Which of the crystals of space group Imm2 comes closest to the wanted effective hole mass

Candidates from a set of 11 crystals of space group Imm2 are calculated in turn, with r2SCAN in the unnamed plane-wave code, until one has an effective hole mass within 0.04 mₑ of 1.13 mₑ. Earlier calculations provide the following minimum direct gap for the candidates.

```
candidate    minimum direct gap (eV)
Zn3Te2Se                        1.59
In5AsP4                         0.79
Ga5AsP4                         1.85
Al5AsP4                         1.78
Al2Se2S                         2.75
Cd5Se4S                         1.09
Al3As2P                         1.95
Ga2Se2S                         1.88
MgHg2S3                         0.94
Al2Ga2InAs5                     1.18
Al2Ga3Sb4As                     0.67
```

The choice is guided by earlier results for crystals of space group Imm2. In these, a larger minimum direct gap mostly accompanies a larger effective hole mass.

The calculation for Al2Ga3Sb4As, the first candidate, yields 0.12 mₑ. The result falls short of the target. The next candidate should have a larger minimum direct gap, and Ga2Se2S, at 1.88 eV, is chosen. It yields 1.12 mₑ. The search is complete. This crystal is the one that was looked for.